Searching cadmium-doped crystals for a target change in volume per atom

Which of 13 cadmium-doped crystals has a change in volume per atom of 2.1 %, within 0.2 %? The change in volume per atom is calculated with PBEsol in VASP, one candidate at a time.

Values of the distance to the site's neighbours for all candidates, known from earlier calculations, are given here.

```json
[
  {"candidate": "AlGaSbAs", "crystal structure": "P3m1", "defect": "Cd-doped, cell of 36 atoms", "mean distance to neighbours (Å)": 2.6853},
  {"candidate": "InAgSe2", "crystal structure": "R-3m", "defect": "Cd-doped, cell of 28 atoms", "mean distance to neighbours (Å)": 2.8199},
  {"candidate": "Mg3H3N", "crystal structure": "Pm-3m", "defect": "Cd-doped, cell of 28 atoms", "mean distance to neighbours (Å)": 2.1785},
  {"candidate": "RbZnF3", "crystal structure": "cubic perovskite", "defect": "Cd-doped, cell of 40 atoms", "mean distance to neighbours (Å)": 2.1906},
  {"candidate": "KInTe2", "crystal structure": "I4/mcm", "defect": "Cd-doped, cell of 32 atoms", "mean distance to neighbours (Å)": 2.8553},
  {"candidate": "ZnGeSb2", "crystal structure": "I-42d", "defect": "Cd-doped, cell of 32 atoms", "mean distance to neighbours (Å)": 2.7449},
  {"candidate": "AlIn3O6", "crystal structure": "R3", "defect": "Cd-doped, cell of 40 atoms", "mean distance to neighbours (Å)": 2.2919},
  {"candidate": "AlBiO3", "crystal structure": "R3c", "defect": "Cd-doped, cell of 40 atoms", "mean distance to neighbours (Å)": 2.2226},
  {"candidate": "Nb3Bi", "crystal structure": "Pm-3n", "defect": "Cd-doped, cell of 32 atoms", "mean distance to neighbours (Å)": 2.9455},
  {"candidate": "Li3Al2GaO6", "crystal structure": "C2/m", "defect": "Cd-doped, cell of 36 atoms", "mean distance to neighbours (Å)": 2.1635},
  {"candidate": "AlGa2Sb2As", "crystal structure": "P3m1", "defect": "Cd-doped, cell of 24 atoms", "mean distance to neighbours (Å)": 2.6967},
  {"candidate": "HfZn2SnO6", "crystal structure": "R3", "defect": "Cd-doped, cell of 40 atoms", "mean distance to neighbours (Å)": 2.1567},
  {"candidate": "Ga3InN4", "crystal structure": "P3m1", "defect": "Cd-doped, cell of 32 atoms", "mean distance to neighbours (Å)": 2.1697}
]
```

For cadmium-doped crystals, previous results suggest a simple guide: where the distance to the site's neighbours is larger, the change in volume per atom is mostly smaller. The candidates are picked with this in mind.

First calculated is Cd-doped Li3Al2GaO6, and the result is 4.4 %. Since the result lies above the target, we turn to a crystal with a larger distance to the site's neighbours. This is Cd-doped AlGaSbAs, at 2.6853 Å, and it gives 0.4 %. The result falls short, and the next choice is Cd-doped AlIn3O6, whose distance to the site's neighbours of 2.2919 Å is smaller. It yields 0.4 %. Because this is too low, we try Cd-doped Ga3InN4, which has a smaller distance to the site's neighbours (2.1697 Å), and obtain 2.2 %. The search ends with this crystal, after four runs.